**Selecting from films that contain lanthanum by density of states near the Fermi level**

Exercise: search 13 films that contain lanthanum for a density of states near the Fermi level of 1.2 states/eV per atom. The tolerance is 0.1 states/eV per atom. We calculate one candidate at a time with r2SCAN in the unnamed code.

For each candidate, the mean nearest-neighbour distance is known from earlier work. We list them here.

```
candidate	crystal structure	film	mean nearest-neighbour distance (Å)
La2CoCuO6(11-20)	R-3	5.5 Å	1.9410
LaAs(110)	rock salt	11.0 Å	3.0136
La3In(111)	Cu3Au type	14.7 Å	3.4410
LaCuAuGe2(100)	I-4m2	6.4 Å	2.6478
LaAlSi2(11-20)	P-3m1	10.4 Å	2.6068
LaPd3(111)	Cu3Au type	12.2 Å	2.9042
LaY(11-20)	R3m	7.4 Å	3.4928
LaInCu2(110)	Heusler	4.8 Å	2.6965
La2SbTe3(100)	P4/nmm	4.4 Å	3.1089
LaRhSi3(100)	I4mm	6.4 Å	2.5303
Th3LaNi4(100)	–	14 Å, La at the surface	2.7396
LaC2(110)	I4/mmm	16.8 Å	1.7403
La3InCu6Au2(110)	–	7 Å, Au at the surface	2.7182
```

Among films that contain lanthanum, a larger mean nearest-neighbour distance mostly goes with a higher density of states near the Fermi level. This is known from earlier results. It helps us choose the next candidate. Step 1: calculate LaC2(110). The result is 0.3 states/eV per atom. The last result lies below the target. We pick Th3LaNi4(100), since its mean nearest-neighbour distance of 2.7396 Å is larger. Its result is 1.0 states/eV per atom. We draw a straight line through the last two results. It reaches the target near a mean nearest-neighbour distance of 3.0251 Å. The closest candidate left is LaAs(110) (3.0136 Å), which gives 0.3 states/eV per atom. For LaAs(110), the value went the wrong way. So the mean nearest-neighbour distance does not fully determine the outcome. The search goes on. We are below the target. We therefore move to a larger mean nearest-neighbour distance. The candidate La3In(111) has 3.4410 Å and gives 1.2 states/eV per atom. That is close enough to 1.2 states/eV per atom. This crystal is our answer.